Searching among crystals of four elements for a given longitudinal speed of sound

The task: find which of 12 crystals of four elements reaches a longitudinal speed of sound of 3.68 km/s, within 0.20 km/s, calculating one candidate at a time with PET-OMAD-S in UPET 0.3.1.

Earlier calculations give the mean nearest-neighbour distance of each candidate:

\begin{tabular}{lrr}
\hline
candidate & structure & mean nearest-neighbour distance (Å) \\
\hline
HfNbAlN3 & P-3m1 & 2.1248 \\
ZrSiGeC & P3m1 & 2.0978 \\
SrGaGeH & P3m1 & 2.1128 \\
CdHg2SeS2 & Cmc2\_1 & 2.5482 \\
B3SbAsP & P3m1 & 2.0416 \\
YSc2In2N5 & R-3m & 2.2919 \\
Al2Ga4Sb3P3 & P3m1 & 2.4531 \\
MgTiAl2N4 & P-6m2 & 1.9342 \\
Cs4SnTe3S & R3m & 3.0745 \\
TiW2SnS8 & C2/m & 2.4149 \\
Li6MoSiO8 & Pm & 1.7762 \\
Ta2NbMoP4 & Pmm2 & 2.4855 \\
\hline
\end{tabular}

The choice is guided by earlier results for crystals of four elements: where the mean nearest-neighbour distance is larger, values of longitudinal speed of sound are mostly lower.

Calculated first, MgTiAl2N4 gives 9.31 km/s.

This is above the target. A candidate with a larger mean nearest-neighbour distance should help, and Cs4SnTe3S has one, at 3.0745 Å. Its result is 2.02 km/s.

That is too low, so a crystal with a smaller mean nearest-neighbour distance comes next: CdHg2SeS2, with 2.5482 Å. It gives 3.29 km/s.

Linear estimate from the last two results: a mean nearest-neighbour distance of about 2.3866 Å. Next is TiW2SnS8, nearest at 2.4149 Å, giving 3.75 km/s.

Being close enough to 3.68 km/s, this crystal ends the search.